The question here is which biaxial strain in the (001) plane brings the volume per atom of ZrSiS (P4/nmm) to 16.924 Å³, within 0.050 Å³. I ran PBEsol in CP2K to find it. The available runs cover -2.4, -1.2, 0, +1.2 and +2.4 % and nothing in between.

The first run, at 0 %, gives 16.633 Å³.

At this point the value was too low, and it is known that stretching a crystal usually gives it more volume. Following that, I tried +1.2 %, which gave 16.916 Å³. That is within the tolerance, so I ended the search here after two runs.